## Search over biaxial strain in the (11-20) plane for a target mean nearest-neighbour distance of CsLaS2 (R-3m)

At which biaxial strain in the (11-20) plane does the mean nearest-neighbour distance of CsLaS2 (R-3m) reach 3.067 Å, within 0.001 Å? PET-OMat-S calculations in UPET answer this. Calculations are limited to the settings -0.8, 0, +0.8 and +1.6 %.

We start at 0 % and obtain 3.088 Å. The value so far is too high. Since stretching a crystal usually moves its atoms apart, the next setting is -0.8 %, which gives 3.067 Å. The result is close enough to 3.067 Å, and the search ends here.